For Al2Ga2InSb5 (Cm), the aim was to find the share of Sb replaced by As at which the mean nearest-neighbour distance reaches 2.504 Å, to within 0.010 Å. The calculations were made with SevenNet-l3i5 in SevenNet 0.13.0. The calculations can only be carried out at 0, 20, 60, 80 and 100 %, so the answer is limited to these settings.

The starting point was 80 %, where the result was 2.529 Å. Since the value was too high and the direction was not yet known, I made a second run at 60 %, obtaining 2.546 Å. That moved away from the target, so I turned to 100 %, on the other side, which gave 2.505 Å. As this is within the tolerance, no further runs were needed. The search took three runs in total.